# Progress on finding the share of Sb replaced by As that gives AlGa2InSb4 (Pm) the wanted lattice parameter a

Our aim was to locate the share of Sb replaced by As at which AlGa2InSb4 (Pm) has a lattice parameter a of 6.863 Å, allowing a deviation of 0.030 Å, and we did this through a series of PBEsol calculations in VASP. Only the settings 0, 25, 50, 75 and 100 % were available for runs, and no values between them have been computed.

Our starting point was 100 %, where the calculation gave 6.711 Å. After the first run, made at an extreme of the range, came out too low, the direction of the search was fixed, and the following run at 75 % produced 6.852 Å. That is close enough to the target of 6.863 Å, and no further runs were needed.